## Identification of a crystal with a specified density of states near the Fermi level among crystals with the rock-salt structure

Calculations with LDA in FLEUR were run one candidate at a time to find which of 8 crystals with the rock-salt structure gives a density of states near the Fermi level of 0.84 states/eV per atom within 0.02 states/eV per atom. Structural relaxation had been done separately, with r2SCAN+D3(BJ).

The table below gives the known mean atomic mass for every candidate.

| candidate | mean atomic mass (u) |
|---|---|
| InS | 73 |
| CuS | 48 |
| HgI | 164 |
| HgF | 110 |
| GeC | 42 |
| MoN | 55 |
| BiI | 168 |
| HgCl | 118 |

Among crystals with the rock-salt structure, earlier data showed mean atomic mass and density of states near the Fermi level mostly rising together: a higher mean atomic mass usually meant a higher density of states near the Fermi level. Candidates were picked accordingly. The first candidate was CuS, with a density of states near the Fermi level of 0.51 states/eV per atom. Too low. The next candidate, HgI, had a higher mean atomic mass (164 u) and gave 0.62 states/eV per atom. Since the value fell short of the target, BiI was chosen for its higher mean atomic mass of 168 u. The result was 0.85 states/eV per atom. This crystal matched the requirement, and the search ended after three runs.